The volume per atom of Fe3Co (R-3m) depends on the strain along [11-20] under uniaxial stress. We look for the strain along [11-20] under uniaxial stress at which it equals 10.813 Å³, within 0.004 Å³. All runs use PBE in VASP 6.6.1. Runs are possible only at the settings -0.5, 0, +0.5 and +1 %.

The first run is at 0 %. It gives 10.780 Å³. Physics helps here: stretching a crystal usually gives it more volume. The current value is too low. So we move to +0.5 %. Its result is 10.812 Å³. The value matches the target within the tolerance. The search is complete after two runs.